Calculations with PBEsol in the unnamed code are used to find the uniaxial strain along z for which SiO2 (rutile) attains a width of the top valence band of 2.54 eV, to within 0.01 eV. The settings considered here are restricted to 0, +0.6, +1.2, +1.8, +2.4 and +3 %.

At +0.6 %, a value of 2.65 eV is obtained. As the value lies above the target and one run alone does not indicate the trend, 0 % is tried next, giving 2.67 eV. From a straight line through the two most recent results, the target is expected at about +3.90 %. The run is made at +3 %, the nearest available setting, and gives 2.55 eV. The target is thus reached within the tolerance, and the search was completed after three runs.